A worked example: screening sulfur-doped crystals that contain fluorine by maximum gap near the Fermi level

Among 13 sulfur-doped crystals that contain fluorine, we look for one whose maximum gap near the Fermi level comes to 2.024 eV, allowing 0.100 eV either way. We calculate the maximum gap near the Fermi level with PBEsol in Quantum ESPRESSO, one crystal at a time. Earlier calculations give us the distance to the site's neighbours of every candidate. These values are collected in the following table.

| candidate | crystal structure | defect | mean distance to neighbours (Å) |
|---|---|---|---|
| LiHF2 | R-3m | S-doped, cell of 32 atoms | 1.4753 |
| PbClF | P4/nmm | S-doped, cell of 24 atoms | 3.2611 |
| Cs2IF | P4/mbm | S-doped, cell of 32 atoms | 3.9781 |
| SrCdF4 | R-3m | S-doped, cell of 24 atoms | 2.7028 |
| PbF2 | fluorite | S-doped, cell of 24 atoms | 2.6973 |
| RbF | rock salt | S-doped, cell of 32 atoms | 3.0583 |
| PbBrF | P4/nmm | S-doped, cell of 24 atoms | 3.3440 |
| KBe2BO3F2 | R32 | S-doped, cell of 36 atoms | 2.0765 |
| SrSnF4 | R-3m | S-doped, cell of 24 atoms | 2.6810 |
| SrHF | I-4m2 | S-doped, +0.75% biaxial strain in the (001) plane, cell of 24 atoms | 2.6979 |
| Ba2HF3 | R3m | S-doped, cell of 24 atoms | 2.8717 |
| LiF | wurtzite | S-doped, cell of 36 atoms | 2.3362 |
| SrF2 | fluorite | S-doped, cell of 24 atoms | 2.7027 |

Earlier results for sulfur-doped crystals that contain fluorine show that those with a larger distance to the site's neighbours mostly have a smaller maximum gap near the Fermi level. We can use this to guide our choice among the candidates.

The first candidate is S-doped SrSnF4. Its maximum gap near the Fermi level comes out as 2.678 eV. Since the value exceeds the target, the next candidate should have a larger distance to the site's neighbours. The calculation for S-doped PbClF, whose distance to the site's neighbours is 3.2611 Å, gives 2.539 eV. The result is above the target. Moving to a larger distance to the site's neighbours leads to S-doped PbBrF, whose distance to the site's neighbours is 3.3440 Å. The calculation gives 2.013 eV. This falls within the tolerance, so the search is complete after three runs, and this crystal is our answer.